Finding the strain along [111] under uniaxial stress that gives SrS (rock salt) a chosen isotopically pure lattice thermal conductivity at 300 K

We want the isotopically pure lattice thermal conductivity at 300 K of SrS (rock salt) to come to 10.23 W/(m K), give or take 0.04 W/(m K), by changing the strain along [111] under uniaxial stress. Each run is a calculation with PET-OMAD-S in UPET. Only the following settings are available for runs: 0, +1.2, +2.4 and +3.6 %.

The run at +2.4 % comes first and gives 9.77 W/(m K). This is too low, and one run cannot tell us which way to go. A second run at 0 % gives 10.31 W/(m K). Between 0 % and +2.4 % the value must pass the target. Trying +1.2 %, we get 10.09 W/(m K). The available settings 0 % and +1.2 % are neighbours, and the target of 10.23 W/(m K) lies between their results, yet neither result is within the tolerance. The closest of the two is 0 %, with 10.31 W/(m K). A straight line between the two results reaches the target at about +0.4 %.

The following table gathers each run mentioned above, arranged in the order in which it was made.

| strain (%) | lattice thermal conductivity at 300 K, single isotopes (W/(m K)) |
|---|---|
| 2.4 | 9.77 |
| 0 | 10.31 |
| 1.2 | 10.09 |